Locating the thickness of a film with (110) faces at which InP (zinc blende) reaches a target minimum direct gap

Calculations with PBEsol+D3 in SIESTA determine at which thickness of a film with (110) faces the minimum direct gap of InP (zinc blende) comes to 0.9 eV within 0.1 eV. All calculations use structures that we first relax with PBE. The available settings are limited to 4.2, 8.4, 12.6 and 16.9 Å.

We start at 8.4 Å and obtain 1.3 eV.

The value exceeds the target. To find the direction, we run a second calculation at 16.9 Å, which gives 0.9 eV.

The search therefore ends after two runs, since the result falls within the tolerance.